Finding a target Fermi velocity among crystals with the fluorite structure

Using PW91 in VASP, the Fermi velocity was calculated for one candidate at a time, to find which of 9 crystals with the fluorite structure reaches 3.90 ×10⁵ m/s, within 0.20 ×10⁵ m/s.

The table below gives the mean atomic mass of each candidate, which is known beforehand.

| candidate | mean atomic mass (u) |
|---|---|
| RuSi2 | 52 |
| SnS2 | 61 |
| CoSi2 | 38 |
| NiSi2 | 38 |
| CrSi2 | 36 |
| AuSn2 | 145 |
| TiS2 | 37 |
| IrSn2 | 143 |
| TiSi2 | 35 |

Earlier data on crystals with the fluorite structure point the way here. Those with a higher mean atomic mass mostly show a higher Fermi velocity.

The search begins with TiS2, which gives 2.32 ×10⁵ m/s. Below the target, so the search turns to a higher mean atomic mass. For SnS2, with a mean atomic mass of 61 u, the result is 3.88 ×10⁵ m/s. That settles it. This crystal is the one looked for, after two runs in total.